Using SevenNet with SevenNet-0, I went through 12 films that contain iron one at a time to find one with a surface energy of 1.352 J/m², within 0.040 J/m². Earlier calculations give the mean nearest-neighbour distance of every candidate, listed below.

```json
[
  {"candidate": "Fe3Pt(111)", "crystal structure": "Cu3Au type", "film": "6.5 Å", "mean nearest-neighbour distance (Å)": 2.49},
  {"candidate": "CrFeCoGe(110)", "crystal structure": "F-43m", "film": "4.0 Å", "mean nearest-neighbour distance (Å)": 2.41},
  {"candidate": "Fe2CoPd(110)", "crystal structure": "P4/mmm", "film": "3.9 Å", "mean nearest-neighbour distance (Å)": 2.35},
  {"candidate": "FeCo4(110)", "crystal structure": "I4/mmm", "film": "7.1 Å", "mean nearest-neighbour distance (Å)": 2.42},
  {"candidate": "Fe3Sn(0001)", "crystal structure": "P6_3/mmc", "film": "4.3 Å", "mean nearest-neighbour distance (Å)": 2.53},
  {"candidate": "Fe2NiRu(110)", "crystal structure": "P4/mmm", "film": "6.3 Å", "mean nearest-neighbour distance (Å)": 2.47},
  {"candidate": "ZnAl3FeNi3(110)", "crystal structure": "P4mm", "film": "8.3 Å", "mean nearest-neighbour distance (Å)": 2.43},
  {"candidate": "Cr3Fe4(100)", "crystal structure": "C2/m", "film": "8.3 Å", "mean nearest-neighbour distance (Å)": 2.29},
  {"candidate": "FeCoNi(11-20)", "crystal structure": "P3m1", "film": "3.7 Å", "mean nearest-neighbour distance (Å)": 2.31},
  {"candidate": "FeTe2(001)", "crystal structure": "Pnnm", "film": "7.7 Å", "mean nearest-neighbour distance (Å)": 2.45},
  {"candidate": "Fe5Ni(010)", "crystal structure": "Cmmm", "film": "3.9 Å", "mean nearest-neighbour distance (Å)": 2.32},
  {"candidate": "GaFe3(110)", "crystal structure": "Fm-3m", "film": "6.0 Å", "mean nearest-neighbour distance (Å)": 2.47}
]
```

For films that contain iron, previous results show the surface energy is mostly lower where the mean nearest-neighbour distance is larger. We use this to pick the next candidate.

GaFe3(110) goes first and comes out at 1.729 J/m². That's too high, so next is a crystal with a larger mean nearest-neighbour distance: Fe3Sn(0001), at 2.53 Å. It gives 1.317 J/m². This result fits, so this crystal is the answer and the search ends.